Task: find which of 11 crystals of space group P3m1 that contain phosphorus has a band gap of 0.347 eV, within 0.040 eV. Band gap calculated one candidate at a time with LDA in PySCF. Geometry from a prior relaxation with r2SCAN. Known mean atomic mass for all candidates:

| candidate | mean atomic mass (u) |
|---|---|
| AlGaInP3 | 50.74 |
| GaInSbP | 84.32 |
| AlIn2P3 | 58.26 |
| AlGaBP3 | 33.41 |
| CsKSn2P2 | 78.56 |
| AlGaTlP3 | 65.67 |
| AlIn2Sb2P | 88.52 |
| InB2PN2 | 32.57 |
| GaB2PN2 | 25.06 |
| In2AsP | 83.88 |
| GaAlP2 | 39.66 |

Earlier results for crystals of space group P3m1 that contain phosphorus show that a higher mean atomic mass mostly goes with a smaller band gap. This guides the choice of candidates here.

1. The first candidate, In2AsP, gives 0.000 eV.
2. Below target, so lower mean atomic mass next: AlGaTlP3, mean atomic mass 65.67 u, gives 0.341 eV.

That meets the target of 0.347 eV, so this crystal is the one looked for. Stopped after two runs.